**Share of Cu replaced by Au and the formation energy of In2Cu3Ag3 (Pmm2)**

This section determines the share of Cu replaced by Au at which the formation energy of In2Cu3Ag3 (Pmm2) reaches 0.081 eV/atom, within 0.009 eV/atom, using PBEsol calculations in GPAW. Runs can be carried out at 0, 33.3, 66.7 and 100 %, and at no other setting.

Starting at 100 %, the calculation returns -0.026 eV/atom.
The value from the first run, made at the end of the available range, is too low. The search accordingly moves to the settings that remain on one side, beginning with 33.3 %, which gives 0.084 eV/atom.
This satisfies the tolerance, which concludes the search.
The runs, interpolated, indicate that 0.081 eV/atom is met exactly at about 35.1 %.